Here we search 9 sheets that contain bromine for one with an electron affinity of 2.25 eV, accepting a deviation of 0.09 eV. The calculations, made one candidate at a time, use HSE06@PBE in GPAW. Before these calculations were made, the structures were relaxed with PBE+D3(BJ).

Earlier calculations have already given the band gap of every candidate. These values are collected in the following table.

\begin{tabular}{lrr}
\hline
candidate & form & band gap (eV) \\
\hline
ZnSnBr6 & single layer & 3.1 \\
MgBr2 & 3 layers & 5.8 \\
ZnGeBr6 & single layer & 2.5 \\
SbBr3 & single layer & 3.2 \\
NbInP2Br2 & single layer & 0.8 \\
AuBr & single layer & 2.9 \\
CdHgBr4 & 2 layers & 3.1 \\
Mg2SnBr6 & 2 layers & 3.6 \\
YBr3 & 2 layers & 5.2 \\
\hline
\end{tabular}

For sheets that contain bromine, earlier results suggest a simple rule: where the band gap is larger, the electron affinity is mostly smaller. We let this rule guide the search.

To begin with, we calculate SbBr3 and find an electron affinity of 3.94 eV.

Because this is too high, the next run is for MgBr2, a crystal with a larger band gap (5.8 eV). It yields 2.31 eV.

This is the crystal we were looking for, and the search ends here after two runs.